I looked for one of 15 crystals that contain germanium with a minimum direct gap of 0.64 eV within 0.10 eV, calculating the candidates one by one with PBE in GPAW 26.7.0.

From earlier calculations, the volume per atom of each candidate is as follows:

| candidate | volume per atom (Å³) |
|---|---|
| GeS (R3m) | 20.822 |
| Al2GeSnO6 (R3) | 10.690 |
| GeO2 (P3_121) | 14.405 |
| Si2GeC3 (P6_3mc) | 11.116 |
| TiGeO3 (Amm2) | 12.639 |
| GeSnTeS (Cm) | 26.998 |
| MgGeO3 (I4/mcm) | 9.961 |
| ZrSiGe2O8 (Pmmm) | 10.240 |
| GePb3Se4 (P4/mmm) | 28.312 |
| Zn2GeO4 (spinel) | 10.795 |
| Mg2Ge (antifluorite) | 22.063 |
| Si3Ge (R3) | 21.246 |
| Si6GeC5 (P31m) | 12.014 |
| SiGe2 (Pm) | 22.675 |
| Sr2ZrGeO6 (Fm-3m) | 12.777 |

Among crystals that contain germanium, a larger volume per atom usually goes with a smaller minimum direct gap, at least in earlier results. That steered which candidates I picked.

For Si2GeC3, the first candidate, the minimum direct gap came out as 3.22 eV. Since the result is above the target, I picked GeSnTeS, whose volume per atom is larger, at 26.998 Å³. It came out at 0.42 eV. That is too low, so the next candidate had a smaller volume per atom: SiGe2, at 22.675 Å³. It gave 0.63 eV. This crystal fits the target, so no further candidates needed checking.